We look for the pressure that brings the lattice parameter b of SnSiO4 (Cmmm) to 6.514 Å (tolerance 0.005 Å), calculating with PBE in SIESTA 5.4.2. Settings available for runs: 0, 2, 4 and 8 GPa. Intermediate values are not covered.

Starting at 0 GPa, the result is 6.538 Å. The current result is too high, and pressure usually shortens the lattice parameters. The search therefore moves to 4 GPa and obtains 6.487 Å. A straight line through the last two runs reaches the target at about 1.9 GPa. The nearest available setting is 2 GPa, which gives 6.511 Å. That is close enough to the target of 6.514 Å, and no further runs are needed.

The following table gives every run from this page in the order it was made.

\begin{tabular}{lr}
\hline
pressure (GPa) & b (Å) \\
\hline
0 & 6.538 \\
4 & 6.487 \\
2 & 6.511 \\
\hline
\end{tabular}